**Reaching a target density in TiMo2SnS8 (C2/m) through the biaxial strain in the (001) plane**

The question is at which biaxial strain in the (001) plane the density of TiMo2SnS8 (C2/m) reaches 4.084 g/cm³, within 0.008 g/cm³. I answered it with r2SCAN calculations in VASP. Runs are restricted to the following settings: -0.8, 0, +0.8 and +1.6 %.

A first calculation at -0.8 % returns 4.191 g/cm³.

So far the value is too high. The next setting follows from the fact that stretching a crystal usually lowers its density, which points to 0 %. Its result is 4.140 g/cm³.

Linearly, the last two runs point to about +0.88 %. The nearest setting is +0.8 %, and the calculation there gives 4.089 g/cm³.

That is within the tolerance, so the search stops here.